GeO2 (P4_12_12): locating a target volume per atom as a function of strain along [110] under uniaxial stress

The strain along [110] under uniaxial stress at which the volume per atom of GeO2 (P4_12_12) reaches 15.851 Å³, within 0.007 Å³, is determined from SevenNet-0 calculations performed with SevenNet. No settings other than -0.5, 0, +0.5 and +1 % were available for the calculations.

At 0 %, a value of 15.754 Å³ is obtained.

The value obtained so far was too low. Since stretching a crystal usually gives it more volume, the search was moved to +0.5 %, where 15.803 Å³ was obtained.

A straight line through the last two runs reaches the target at about +0.99 %. The nearest available setting, +1 %, gives 15.847 Å³.

This result is within the tolerance, so the search was concluded.

The calculations described above are collected below, ordered as they were performed.

| strain (%) | volume per atom (Å³) |
|---|---|
| 0 | 15.754 |
| 0.5 | 15.803 |
| 1 | 15.847 |